# Which of the crystals of space group R-3m has the required density of states near the Fermi level

Among 10 crystals of space group R-3m, which has a density of states near the Fermi level of 0.638 states/eV per atom, within 0.020 states/eV per atom? We calculate the density of states near the Fermi level for one candidate after another with PBE in PySCF. These calculations start from structures relaxed with PBEsol.

Each candidate's mean atomic mass, known in advance, is given below.

| candidate | mean atomic mass (u) |
|---|---|
| GeP3 | 41.39 |
| Nb2WMo2 | 112.31 |
| Cd2TeS | 96.12 |
| Rh4SiAs | 85.77 |
| Rh4SnAs | 100.88 |
| Rh4PbAs | 115.63 |
| Zn6AsP3 | 56.01 |
| HfNb | 135.70 |
| Rh4SbAs | 101.39 |
| Rh4AsP | 86.26 |

The choice is guided by a trend seen in earlier results for crystals of space group R-3m: a higher mean atomic mass mostly comes with a higher density of states near the Fermi level.

For Nb2WMo2, the first candidate, the calculation gives 0.522 states/eV per atom. The result is below target, so a higher mean atomic mass is called for. Rh4PbAs has 115.63 u and comes out at 0.634 states/eV per atom. This is the required crystal. The search took two runs.